The aim is to find, among 13 crystals that contain oxygen, one with a bulk modulus of 136.78 GPa to within 7.00 GPa. Each candidate is calculated in turn with MACE-MPA-0+D3(BJ) in MACE. Earlier calculations already provide the formation energy for every candidate, listed here.

| candidate | structure | formation energy (eV/atom) |
|---|---|---|
| BaSrZrTiO6 | Pmm2 | -3.3935 |
| Ba2TiPbO6 | P4/mmm | -2.5989 |
| LuSc2AlO6 | P-6m2 | -3.5128 |
| ZrTiSi2N4O2 | P1 | -1.7788 |
| Ba2Cu2O3 | C2/m | -1.7476 |
| Ti2SnPbO6 | P4/mmm | -2.4541 |
| SiSn3O8 | Immm | -2.0950 |
| SiGe2SnO8 | P1 | -2.0307 |
| Si2GeSnO8 | P1 | -2.3208 |
| SrCaSn2O6 | Fm-3m | -2.4081 |
| Sc2AlInO6 | R3 | -3.0952 |
| MgTiCdSnO6 | R3 | -2.3845 |
| Mg2Zn5CdO8 | Pm | -1.8199 |

For crystals that contain oxygen, earlier results link a higher formation energy to a lower bulk modulus in most cases. Candidates are picked with this in mind.

We begin with LuSc2AlO6, which gives 167.94 GPa. Since the value is above the target, we turn to Sc2AlInO6, with a higher formation energy of -3.0952 eV/atom. It returns 180.85 GPa. Sc2AlInO6 did not follow the expected trend: its result lies further from the target. Other factors besides the formation energy matter, and the search continues. To bring the value down, the next candidate has a higher formation energy. This is Ba2TiPbO6 at -2.5989 eV/atom, giving 139.29 GPa. Ba2TiPbO6 meets the target with 139.29 GPa, after three runs.